### Band gap of GaP (zinc blende) as a function of thickness of a film with (110) faces

For GaP (zinc blende), the band gap depends on the thickness of a film with (110) faces. Using PBE+D3(BJ) in GPAW 26.7.0, we search for the thickness of a film with (110) faces that gives 2.0 eV, within 0.1 eV. All structures had been relaxed with PBEsol before these calculations were made. Consider only 3.9, 7.7, 11.6 and 15.4 Å, since runs at any other setting are not possible here.

A first calculation at 15.4 Å gives 1.1 eV.

The first value is too low, and it was obtained at an end of the range. Only one direction is left. Setting 7.7 Å gives 1.3 eV.

The last step went the right way but not far enough. The next run is at 3.9 Å, further on, and gives 1.9 eV.

This lies within the tolerance, and the search ends.